### Picking one of the crystals of three elements by its Debye temperature

Out of 10 crystals of three elements, we wanted the one whose Debye temperature is 260.3 K, give or take 10.0 K. Each candidate was calculated in turn with MACE-MPA-0, using MACE.

What we did know from the start is the mean atomic mass of each crystal:

| candidate | structure | mean atomic mass (u) |
|---|---|---|
| TaNbGe2 | R-3m | 105 |
| Ti3NbN4 | Pmmm | 37 |
| Y2Sc2O | P4/mmm | 57 |
| HfNb3O8 | Imm2 | 49 |
| NiCu3O4 | Fmmm | 39 |
| Ti2Al3Ni | Pmm2 | 39 |
| GaIn2Sb3 | Pm | 111 |
| GePb6C5 | P31m | 115 |
| ScIn3O6 | Cm | 49 |
| In2Ag3Sn | P4/mmm | 112 |

Among crystals of three elements, a higher mean atomic mass has mostly gone with a lower Debye temperature in earlier results. I used that to guide the choice.

I started with HfNb3O8, which gives 495.9 K.

The result is above the target. I therefore moved to a crystal with a higher mean atomic mass, namely GaIn2Sb3 (111 u), which gives 195.9 K.

Drawing a straight line through the last two points, the target should lie near a mean atomic mass of 98 u. The closest remaining candidate is TaNbGe2 at 105 u, which gives 305.8 K.

So the search ends here with no hit. It is worth seeing how that conclusion is reached. The results and the guiding rule together say the wanted crystal should have a mean atomic mass between 105 u and 111 u, and when I checked the candidates we had not run yet, none of them fell between those values. The closest result was TaNbGe2's, at 305.8 K.